Task: search 14 crystals of space group P2 for a formation energy of -0.419 eV/atom within 0.100 eV/atom, running PBEsol in GPAW for one candidate at a time.

From earlier calculations, the candidates have the following values of mean nearest-neighbour distance.

| candidate | mean nearest-neighbour distance (Å) |
|---|---|
| AlCuMo2O8 | 1.8546 |
| TaNbAl4 | 2.7394 |
| MgZnMo2O8 | 1.8501 |
| MgTiTa2O8 | 1.9303 |
| WMoSi4 | 2.5566 |
| MgZrTa2O8 | 1.9561 |
| HfTa2Si2Ge4 | 2.6247 |
| LaLuTaNbO8 | 1.9789 |
| ZrMoSi4 | 2.5620 |
| TaNbSi4 | 2.5694 |
| Sr2Al5Ga3 | 2.7443 |
| SnSiO4 | 1.7255 |
| YScTaNbO8 | 1.9551 |
| Sc2TaNbO8 | 1.9441 |

For crystals of space group P2, earlier results show that those with a larger mean nearest-neighbour distance mostly have a higher formation energy, so the choice follows mean nearest-neighbour distance.

First, ZrMoSi4. Its formation energy comes out as -0.588 eV/atom.

This is too low, so a crystal with a larger mean nearest-neighbour distance comes next: HfTa2Si2Ge4, with a mean nearest-neighbour distance of 2.6247 Å. It gives -0.461 eV/atom.

Its value matches -0.419 eV/atom within the tolerance, so this is the crystal looked for.